**Mean nearest-neighbour distance of crystals that contain niobium: locating a target value**

Which of the 10 crystals that contain niobium has a mean nearest-neighbour distance of 1.9499 Å, within 0.0300 Å, is found by calculating candidates in turn with LDA in VASP 6.6.1. The following table lists the mean atomic mass of the candidates, which is known beforehand.

```
candidate,structure,mean atomic mass (u)
NbVIn2O8,P2,41.8
Zr2Nb4C3N3,P3m1,52.7
Sr2NbGaO6,P4/mmm,43.4
TiNbO4,P-4m2,34.1
Ti5Nb3,Pm,64.8
LiLaNb2O7,I-4m2,40.3
Ta2Nb2SiC3,R3m,76.5
NbB2,P6/mmm,38.2
ZrNbSiGe,Pmm2,71.2
TaNbN2,P3m1,75.5
```

Within crystals that contain niobium, earlier results show that candidates with a higher mean atomic mass mostly have a larger mean nearest-neighbour distance. The next candidate is chosen accordingly.

The first candidate is ZrNbSiGe. Its mean nearest-neighbour distance comes out at 2.6349 Å. The value is above the target. The next candidate, TiNbO4, has a lower mean atomic mass of 34.1 u and yields 1.9584 Å. The tolerance is met, and the search ends with this crystal.